# Searching among crystals that contain silicon for a set value of Young's modulus

The question is which of 9 crystals that contain silicon has a Young's modulus of 83.91 GPa, within 5.00 GPa. The Young's modulus is calculated one candidate at a time with SevenNet-0 in SevenNet.

The volume per atom of each candidate is known from earlier calculations. The values are listed below.

\begin{tabular}{lrr}
\hline
candidate & structure & volume per atom (Å³) \\
\hline
SiGe & Pmm2 & 21.836 \\
MgAg2SiS4 & I-4 & 22.268 \\
Si6GeC7 & R3m & 10.742 \\
Ni3RuSi4 & Pm & 12.643 \\
Co2NiRuSi8 & R3m & 13.548 \\
VNiRu2Si2 & Pmc2\_1 & 12.756 \\
NiPt3Si4 & Cmc2\_1 & 14.656 \\
ZrSi3C4 & P3m1 & 11.814 \\
Si6GeCO16 & P-4 & 14.044 \\
\hline
\end{tabular}

Within crystals that contain silicon, the volumes per atom and Young's moduli from earlier results mostly move in opposite directions. A larger volume per atom thus points to a lower Young's modulus. This guides which candidate is tried next. The search begins with Si6GeC7, which gives a Young's modulus of 296.16 GPa. The result exceeds the target. So we choose SiGe, whose volume per atom is larger at 21.836 Å³. Its result is 85.79 GPa. This is the crystal that was looked for. No further candidates need to be checked.